Which of these 11 crystals that contain niobium has a transverse speed of sound of 4.288 km/s, within 0.090 km/s? We calculate the transverse speed of sound one candidate at a time with PET-OMAD-S in UPET 0.3.1. Here is the mean atomic mass of every candidate, which we know beforehand.

| candidate | mean atomic mass (u) |
|---|---|
| NbMo3 (Cmmm) | 95 |
| TaNbMo2 (P4/mmm) | 116 |
| TaNb3N4 (Pmm2) | 64 |
| ScNbSi2Te8 (Cm) | 101 |
| Nb3Ir (Pm-3n) | 118 |
| Hf4TiTaNb2Si8 (Cmmm) | 85 |
| YNb5VSn6 (Cmm2) | 101 |
| NbRuMo2 (F-43m) | 96 |
| Nb2W3 (Fmmm) | 147 |
| HfTaNb2C2 (P3m1) | 95 |
| NbVC2 (Imma) | 42 |

The choice follows a trend seen for crystals that contain niobium. Earlier results show that a higher mean atomic mass mostly comes with a lower transverse speed of sound.

We start with Nb2W3: 2.283 km/s.

Too low. We move to a lower mean atomic mass and take Hf4TiTaNb2Si8, with 85 u, which gives 2.303 km/s.

Below the target, so a lower mean atomic mass is next: NbVC2 with 42 u. Result: 4.706 km/s.

Too high, which points to a higher mean atomic mass. TaNb3N4, at 64 u, gives 4.331 km/s.

That matches the target 4.288 km/s within the tolerance, so this is the crystal we wanted.